Choosing the biaxial strain in the (0001) plane that gives ScGaN2 (R-3m) its target minimum optical phonon frequency

The minimum optical phonon frequency of ScGaN2 (R-3m) is to be brought to 122.75 cm⁻¹, within 0.50 cm⁻¹, by choosing the biaxial strain in the (0001) plane. Each run is a PBE calculation in VASP 6.6.1. Only -1, -0.5, 0, +0.5 and +1 % may be used as settings for the runs.

At 0 % the result is 125.40 cm⁻¹.

The result is too high. To find the direction a second run is needed: at -1 % it gives 129.73 cm⁻¹.

A linear estimate from the last two runs puts the target near +0.61 %. We take the closest setting, +0.5 %, and obtain 123.04 cm⁻¹.

The result agrees with the target of 122.75 cm⁻¹ within the tolerance, so no further runs are needed.